### Choosing the biaxial strain in the (0001) plane that gives MgGeN2 (P3m1) its target minimum direct gap

Task: determine the biaxial strain in the (0001) plane for which the minimum direct gap of MgGeN2 (P3m1) equals 0.45 eV to within 0.01 eV, using LDA calculations in CP2K. Restrict the search to -1, -0.5, 0, +0.5 and +1 %, since these are the only settings at which runs can be carried out.

Starting at −0.5 %, the calculation gives 0.42 eV. This is too low, and one run does not show which way to go, so a second run is made at +0.5 %. It gives 0.33 eV. A straight line through the two latest results meets the target near −0.83 %, so the next run is at −1 %: 0.47 eV. Between the neighbouring settings −1 % and −0.5 % the result passes 0.45 eV, but neither comes within the tolerance. The best available is −1 %, giving 0.47 eV. Drawing a straight line between the two results, the target would be reached at about −0.80 %.